Task: search 13 crystals that contain strontium for a longitudinal speed of sound of 2.858 km/s within 0.200 km/s, running MACE-MPA-0 in MACE for one candidate at a time.

For each candidate, the mean atomic mass is given:

```
candidate     structure  mean atomic mass (u)
Sr2TaInO6        P4/mmm                  56.7
SrCaZr2O6         Fm-3m                  40.6
SrLiSn         P6_3/mmc                  71.1
SrHf2PbO6        P4/mmm                  74.8
BaSr2Ge3O9       P4/mmm                  45.0
BaSrCuO3           Pmmm                  56.1
SrLi2MgAsPO8         P3                  25.7
Sr2SiGeO6         Fm-3m                  37.2
BaSrI2O            Ima2                  98.9
Sr2ZrSnO6         Fm-3m                  48.1
Ba2SrSn3O9        P-3m1                  57.5
Sr2ZrHfO6          P4/m                  54.1
SrSc2HfO6        Pmc2_1                  45.2
```

For crystals that contain strontium, earlier results show that those with a higher mean atomic mass mostly have a lower longitudinal speed of sound, so the choice follows mean atomic mass.

First, SrSc2HfO6. Its longitudinal speed of sound comes out as 6.448 km/s. Too high, so the next pick has a higher mean atomic mass: BaSrI2O, 98.9 u, giving 2.855 km/s. This crystal meets the tolerance and ends the search.